## Matching the density of CsGaS2 (C2/c) to a target by changing the biaxial strain in the (001) plane

This section finds the biaxial strain in the (001) plane that gives CsGaS2 (C2/c) a density of 3.28 g/cm³. The tolerance is 0.01 g/cm³. PBE calculations in GPAW 26.7.0 are used. Calculations can be done at -2.4, -1.2, 0, +1.2 and +2.4 % only.

A first calculation at -2.4 % yields 3.46 g/cm³. So far the value is too high. We know that stretching a crystal usually lowers its density. The search therefore moves to 0 % and obtains 3.34 g/cm³. Drawing a straight line through the last two results gives about +1.2 %. At +1.2 %, the nearest setting, the result is 3.28 g/cm³. This value is within the tolerance of the target. The search took three runs in total.